## Finding a crystal with a wanted effective hole mass among crystals of three elements

In this example, the question is which of 16 crystals of three elements has an effective hole mass of 0.57 mₑ, within 0.10 mₑ. We calculate the effective hole mass for one candidate at a time, using PBE in VASP 6.6.1. The table below collects the minimum direct gap for all candidates, known from earlier calculations.

| candidate | structure | minimum direct gap (eV) |
|---|---|---|
| Li3AuO2 | R-3c | 3.526 |
| GaB2As3 | Imm2 | 0.813 |
| MgZn7O8 | Pm | 0.966 |
| SnSiO4 | P-42_1m | 1.732 |
| MoS3O12 | R-3 | 1.162 |
| Ga4GeO8 | C2/m | 2.005 |
| ScInN2 | C2 | 1.741 |
| SrSnO3 | P4/mbm | 1.905 |
| KLi7O4 | P-43m | 4.032 |
| NbSbTe5 | Pm | 0.560 |
| CsK3Cl4 | R-3m | 4.930 |
| NbNO | I4_1md | 1.501 |
| Zn5PbSe6 | P3m1 | 1.036 |
| Pb7SeS6 | R3m | 1.341 |
| B6P5N | P31m | 1.256 |
| MgZn3Se4 | Pmm2 | 1.427 |

Here a trend helps: among crystals of three elements, a larger minimum direct gap mostly goes with a larger effective hole mass, according to earlier results. This guides which candidate to try next.

The first candidate is Li3AuO2, and its effective hole mass comes out as 1.87 mₑ.

That is too high, so next is a crystal with a smaller minimum direct gap: SrSnO3, at 1.905 eV. It gives 1.02 mₑ.

From the last two results, a linear estimate points to a minimum direct gap of roughly 1.047 eV. We try Zn5PbSe6, whose minimum direct gap of 1.036 eV is nearest, and obtain 0.42 mₑ.

Next, we draw a straight line through the last two results. It meets the target near a minimum direct gap of 1.253 eV, so we take B6P5N, the closest remaining candidate at 1.256 eV, and get 0.39 mₑ.

The result for B6P5N moved away from the target, against the rule of thumb. So minimum direct gap is not all that counts, and the search continues. Because the result is too low, we choose NbNO, whose minimum direct gap of 1.501 eV is larger. Its result is 0.50 mₑ.

This crystal matches the target, which ends the search after five runs.